### Finding the share of Rb replaced by Cs that gives Rb (bcc) a wanted lattice parameter a

I ask at which share of Rb replaced by Cs the lattice parameter a of Rb (bcc) reaches 5.7885 Å, within 0.0200 Å, and answer it with PET-OMAD-S calculations in UPET 0.3.1. Calculations can be done at 0, 25, 50, 75 and 100 % and at no other settings.

Beginning with 25 %, I get 5.6535 Å. This lies too low, but from one point I cannot tell which way the setting should move. A second run at 75 % gives 5.8239 Å. The results at 25 % and 75 % fall on either side of the target. A run at 50 %, in between, gives 5.7760 Å. This is within the tolerance, so I stop here. Interpolation between the runs puts exactly 5.7885 Å at about 56.5 %.